Determination of the share of Br replaced by Cl that yields a prescribed volume per atom in Rb2InAgBr6 (Fm-3m)

For Rb2InAgBr6 (Fm-3m), the share of Br replaced by Cl giving a volume per atom of 30.7 Å³ within 0.2 Å³ is searched for, using PET-MAD-S 1.6 as implemented in UPET. The settings considered here are restricted to 0, 16.7, 50, 83.3 and 100 %.

Starting at 16.7 %, the calculation gives 32.2 Å³. As the value lies above the target and one run alone does not indicate the trend, 0 % is tried next, giving 33.0 Å³. A linear estimate from the last two runs places the target near 48 %. The closest setting available is 50 %, and it yields 30.6 Å³. The result is therefore sufficiently close to the target of 30.7 Å³, and no further runs were needed.